Target for this series: a transverse strain of 0.7 % for TaNbCN (Cm), within 0.1 %, by adjusting the strain along [100] under uniaxial stress. Calculations are done with PET-MAD-S 1.6 in UPET. Only the settings -2.4, -1.2, +1.2 and +2.4 % were available for the calculations.

The initial run at +1.2 % returned -0.3 %. Since the value so far is too low and a crystal that is stretched in one direction usually shrinks across it, the search continued with -1.2 %. This run gave 0.3 %.

A straight line through the last two runs reaches the target at about -2.8 %. The nearest available setting, -2.4 %, gave 0.7 %. This result falls within the accepted tolerance around the target of 0.7 %. No further setting was tested.